Using PBEsol in the unnamed plane-wave code, we determine the strain along [100] under uniaxial stress at which CrPb2O5 (C2/m) attains an electronic permittivity of 5.435, to within 0.005. We compute this quantity only at -0.8, 0, +0.8 and +1.6 %.

The search begins at 0 %, which yields 5.462.
A second run at +0.8 % gives 5.433. It is needed because the first value is too high and one run does not show which way to move.
This result lies within the tolerance, and the search ends.